Among 14 crystals that contain bismuth, we look for a formation energy of −0.5336 eV/atom, allowing 0.0700 eV/atom. Candidates are calculated one after another with r2SCAN+D3(BJ) in the unnamed plane-wave code.

We start from the mean nearest-neighbour distance of the candidates, as found in earlier calculations.

| candidate | structure | mean nearest-neighbour distance (Å) |
|---|---|---|
| BiTeS2 | C2 | 2.576 |
| BiSbS3 | C2/m | 2.540 |
| BiTeBr | P6_3mc | 3.048 |
| Cu2Bi2SeSO2 | P4mm | 2.348 |
| InBiO3 | R3c | 2.149 |
| GaBiTeSe2 | R3m | 2.782 |
| BiTeI | P3m1 | 3.118 |
| Ga2Bi2Te3S3 | Pm | 2.647 |
| ScBiS2O | P4/nmm | 2.405 |
| MgBiSbO6 | P4_2nm | 2.006 |
| Hg3Bi2S2Cl8 | C2/m | 2.586 |
| BiAsTe2S | R3m | 2.882 |
| BaBiClO2 | Cmcm | 2.498 |
| BiSbTe3 | C2/m | 2.905 |

Earlier results for crystals that contain bismuth show that those with a larger mean nearest-neighbour distance mostly have a higher formation energy, which guides our choice among them. Starting with BaBiClO2, we obtain a formation energy of −2.2905 eV/atom. The value is too low, and BiTeI, having a larger mean nearest-neighbour distance of 3.118 Å, is therefore examined. It gives −0.5339 eV/atom. With −0.5339 eV/atom, BiTeI reaches the target of −0.5336 eV/atom. The search took two runs.